This section searches 11 crystals that contain lanthanum for one whose longitudinal speed of sound equals 4.00 km/s, allowing a deviation of 0.10 km/s. Each candidate is calculated separately in MACE 0.3.16 with MACE-MPA-0. For each candidate, the volume per atom has been determined in previous calculations, as summarised in the table below.

```
candidate            volume per atom (Å³)
La2TaNbO8 (C2)                     14.203
La2ScGaO6 (P4/mmm)                 12.736
LaHg (CsCl type)                   30.125
La3BiCl4O4 (I4mm)                  19.769
LaRhSb (P-62m)                     23.289
LaAl2Ga5O12 (R3)                   10.428
La2Al4Ag3Pd3 (Amm2)                19.666
LaYH2O4 (P-1)                      12.491
La2Br3Cl3 (P-3)                    29.813
La2YCu3O6 (C2/m)                   17.514
LaSn3 (Cu3Au type)                 27.652
```

As earlier results for crystals that contain lanthanum show, those with a larger volume per atom mostly have a lower longitudinal speed of sound, and this relationship informs the order in which candidates are examined. For La2ScGaO6, the first crystal considered, the longitudinal speed of sound comes out as 6.76 km/s. The result is above the target, which points to a crystal with a larger volume per atom. For LaSn3, with a volume per atom of 27.652 Å³, the value obtained is 3.32 km/s. Linear estimation from the two latest results indicates a volume per atom of about 24.703 Å³. Of those remaining, LaRhSb (23.289 Å³) is the nearest, and it gives 3.88 km/s. This value is too low, so a crystal with a smaller volume per atom is considered next: La3BiCl4O4, whose volume per atom is 19.769 Å³. It gives 3.97 km/s. With this result, the crystal sought has been found, the target of 4.00 km/s having been met after four runs.